# The biaxial strain in its plane at which NbWS4 (single layer) reaches a target mean nearest-neighbour distance

The aim was to find the biaxial strain in its plane that brings the mean nearest-neighbour distance of NbWS4 (single layer) to 2.4111 Å, within 0.0010 Å. The calculations used PBEsol in GPAW 26.7.0. Calculations are available only at 0, +1, +2 and +4 %.

The first run, at +1 %, gave 2.4166 Å. So far the result is too high. It is known that stretching a crystal usually moves its atoms apart. The search therefore moves to 0 %. There the value is 2.4110 Å. This meets the tolerance. In total, the search required two runs. Interpolating between the runs, exactly 2.4111 Å would be reached at about +0.02 %.